**Selecting from crystals of two elements by minimum optical phonon frequency**

This search aimed to find, among 16 crystals of two elements, one whose minimum optical phonon frequency came within 4 cm⁻¹ of 122 cm⁻¹. Each candidate was calculated in turn with PBE using GPAW. Earlier calculations had provided the volume per atom for every candidate. These values are given in the following table.

| candidate | volume per atom (Å³) |
|---|---|
| FeAg (P4/mmm) | 15.09 |
| AlCu (Pmmn) | 13.77 |
| AuPt3 (Cu3Au type) | 16.21 |
| TiGe (P6_3/mmc) | 21.67 |
| CuIr (P4/mmm) | 13.45 |
| Ge5C (P-62m) | 19.25 |
| NbBi (I4_1md) | 23.19 |
| Li3Ge2 (P4/mbm) | 17.15 |
| NbW (Cmme) | 16.96 |
| AlP (wurtzite) | 20.93 |
| VTe2 (CdI2 type) | 27.50 |
| Co3W (Cu3Au type) | 11.65 |
| PtP2 (C2/c) | 17.23 |
| CrIr3 (Cu3Au type) | 13.89 |
| TeSe2 (P4_32_12) | 32.18 |
| Ti2Co (antifluorite) | 16.24 |

Among crystals of two elements, earlier results had shown that a larger volume per atom was mostly accompanied by a lower minimum optical phonon frequency. I used this to choose the next candidate.

1. First, TiGe was calculated, with a result of 101 cm⁻¹.
2. To bring the value up, the search moved to a smaller volume per atom: Ge5C, with 19.25 Å³, gave 60 cm⁻¹.
3. The result for Ge5C moved away from the target, against the rule of thumb, which showed that the volume per atom was not all that mattered. The search was continued. As the result lay below the target, Co3W was taken next for its smaller volume per atom of 11.65 Å³, and it gave 153 cm⁻¹.
4. From the last two results, a straight line suggested a volume per atom of about 14.18 Å³. Among those left, CrIr3 was nearest at 13.89 Å³, and its result was 121 cm⁻¹.

This crystal therefore matched the target of 122 cm⁻¹, and the search was complete after four runs.